Searching crystals of 5 elements for a given band gap

Which of these 10 crystals of 5 elements has a band gap of 1.99 eV, within 0.10 eV? We find out by calculating one candidate after another with SCAN in VASP. Before these calculations, the structures had been relaxed with PBE. For each candidate we already have the mean atomic mass:

| candidate | structure | mean atomic mass (u) |
|---|---|---|
| BaYCuAgO5 | P4mm | 53 |
| YScGaInN4 | Pmm2 | 47 |
| Al5CoNi2PtRu | Amm2 | 61 |
| BaZrHfSnO6 | R3m | 62 |
| Sr4Zr2SnPbO12 | P4/m | 53 |
| LuYIr6B2C2 | P-6m2 | 122 |
| Y3ScAl6In2N12 | P31m | 36 |
| SrCaLi8B4O12 | P2/m | 16 |
| Sc4AlInBN7 | Cm | 31 |
| BaSrFeBiSe6 | F-43m | 96 |

Among crystals of 5 elements, a higher mean atomic mass has mostly gone with a smaller band gap in earlier results, so the search uses that.

The first run, for BaYCuAgO5, gives 0.00 eV. Too low. So next a crystal with a lower mean atomic mass: SrCaLi8B4O12, whose mean atomic mass is 16 u. It gives 5.01 eV. Linear estimate from the last two results: a mean atomic mass of about 38 u. The closest remaining candidate is Y3ScAl6In2N12 (36 u). Result: 2.21 eV. The result is above the target, so we move to a higher mean atomic mass. YScGaInN4 has 47 u and gives 1.98 eV. That matches the target of 1.99 eV, so this crystal is the one, found after four runs.